## Search for the biaxial strain in the (010) plane at which SnSe (Cmcm) reaches a given band gap

The search looks for the biaxial strain in the (010) plane that brings the band gap of SnSe (Cmcm) to 0.42 eV within 0.03 eV, using LAK calculations in VASP 6.6.1. Crystal structures come from a prior relaxation with rev-vdW-DF2. Only the settings -1.5, -0.75, 0 and +1.5 % are available for runs.

The search starts at 0 % with a result of 0.56 eV. This is too high, and one run does not show which way to go, so a second run is made at -0.75 %. It gives 0.41 eV. The result lies within the tolerance of the target, and the search stops after two runs. By interpolation, the setting for exactly 0.42 eV is about -0.700 %.